Target: a maximum zone-centre phonon frequency without LO shift of 217.91 cm⁻¹, within 20.00 cm⁻¹, among 10 crystals of three elements. Calculations are PBEsol in GPAW, one candidate per run. The mean nearest-neighbour distance for every candidate is known from previous runs. Here they are:

| candidate | structure | mean nearest-neighbour distance (Å) |
|---|---|---|
| AlIn5P6 | P-4m2 | 2.5008 |
| Cr2WSi6 | C222 | 2.4670 |
| Ga2BAs3 | I-4m2 | 2.3008 |
| AlInAs2 | R3m | 2.4996 |
| GaIn2Sb3 | P3m1 | 2.7285 |
| Ba2PI | R-3m | 3.2923 |
| NbAl5Co4 | P4/mmm | 2.4891 |
| GaCuSe2 | I-42d | 2.4022 |
| InCuO2 | P6_3/mmc | 1.9224 |
| CdCS3 | R-3c | 1.8989 |

For crystals of three elements, earlier results suggest that when the mean nearest-neighbour distance is larger, the maximum zone-centre phonon frequency without LO shift is mostly lower. That guides my next pick.

1. Candidate 1 is CdCS3. Result: 905.18 cm⁻¹.
2. Too high. I moved to Ba2PI, whose mean nearest-neighbour distance is larger (3.2923 Å), and got 207.10 cm⁻¹.

This is within tolerance, so the search ends here after two runs.